**How we picked a crystal by its maximum zone-centre phonon frequency without LO shift from crystals of space group C2/m**

Among 12 crystals of space group C2/m, we looked for a crystal whose maximum zone-centre phonon frequency without LO shift came to 253 cm⁻¹, to within 20 cm⁻¹, running SevenNet-l3i5+D3(BJ) in SevenNet for one candidate at a time.

Here is the mean nearest-neighbour distance for each candidate, as known from earlier calculations.

| candidate | mean nearest-neighbour distance (Å) |
|---|---|
| SiI3 | 2.427 |
| MgZnH4O4 | 1.199 |
| Cr2CuAgO4 | 1.955 |
| Mg4NiO5 | 2.090 |
| LaMg2TaO6 | 2.012 |
| NaLiAl2O4 | 1.986 |
| YGaN2 | 2.077 |
| AgBiCl4 | 2.726 |
| As2S3 | 2.347 |
| SiBr3 | 2.218 |
| SiCl3 | 2.047 |
| YAlN2 | 2.052 |

Earlier results for crystals of space group C2/m showed that those with a larger mean nearest-neighbour distance mostly had a lower maximum zone-centre phonon frequency without LO shift. We used that to guide the choice. First up was Mg4NiO5. Its maximum zone-centre phonon frequency without LO shift was 555 cm⁻¹. It was too high, so we went for a crystal with a larger mean nearest-neighbour distance. That was SiBr3, at 2.218 Å, and it came out at 537 cm⁻¹. To bring the value down, the next pick had a larger mean nearest-neighbour distance. It was As2S3, whose mean nearest-neighbour distance was 2.347 Å, and the result was 360 cm⁻¹. Going by a straight line through the two latest results, we wanted a mean nearest-neighbour distance near 2.425 Å. That pointed to SiI3, with 2.427 Å, which gave 514 cm⁻¹. The result for SiI3 moved away from the target, against the rule of thumb, so mean nearest-neighbour distance was not all that mattered. We went on with the search. Since the result was above the target, we moved to a larger mean nearest-neighbour distance and took AgBiCl4 (2.726 Å), which gave 240 cm⁻¹. So this was the crystal we had been looking for.